Target density: candidates from crystals of space group Pm that contain sulfur

Aim: find among 17 crystals of space group Pm that contain sulfur one whose density is 6.6 g/cm³, within 0.2 g/cm³. Candidates are run one by one with rev-vdW-DF2 in VASP.

The mean atomic mass is available for all the candidates, as follows.

```
candidate     mean atomic mass (u)
W3MoTe2SeS5                   95.2
GeSnSe3S                      76.7
Ge3PbSe3S                     86.8
PtMo3Te3Se4S                 101.1
CdSnSeS                       85.5
Cd8TeSe5S2                    92.9
NbW3Se2S6                     82.9
Re4TeSe4S3                   107.0
GeSnSe2S2                     68.9
MgPbSeS                       85.6
GeSnSb4Te5S3                 100.9
Ge4TeSe2S                     76.0
W2Mo2Te5S3                   107.8
WMo3Te5S3                    100.5
W2Te3S                       130.4
ZnSnS2                        62.1
Pb8Te2Se5S                   146.2
```

For crystals of space group Pm that contain sulfur, earlier data show a higher density mostly accompanying a higher mean atomic mass. That trend informs which candidate comes next.

The first candidate is GeSnSe2S2, and its density comes out as 5.0 g/cm³. Since that is too low, Cd8TeSe5S2 is run next for its higher mean atomic mass (92.9 u). It gives 6.6 g/cm³. This is the crystal we were looking for, so the search stops here.